At what biaxial strain in the (001) plane does Ta2SbAsO8 (P1) reach an effective electron mass of 1.33 mₑ, to within 0.01 mₑ? To find out, we run r2SCAN calculations in VASP at several settings. The set of settings that can be run is fixed to -1.5, -0.75, 0, +0.75 and +1.5 %.

The first run, at 0 %, gives 1.43 mₑ. We are above the target, but one run does not give us a slope. At −0.75 %, the next run gives 1.51 mₑ. Drawing a straight line through the last two points puts the target near +0.94 %. We run at +0.75 %, the closest setting we can use, and get 1.37 mₑ. A straight line through the last two runs reaches the target at about +1.18 %. The nearest available setting is +1.5 %, which gives 1.33 mₑ. That is close enough to 1.33 mₑ, and the search ends after four runs.

Here is the full list of runs described above, from first to last.

<table>
<tr><th>strain (%)</th><th>electron mass (mₑ)</th></tr>
<tr><td>0</td><td>1.43</td></tr>
<tr><td>−0.75</td><td>1.51</td></tr>
<tr><td>0.75</td><td>1.37</td></tr>
<tr><td>1.5</td><td>1.33</td></tr>
</table>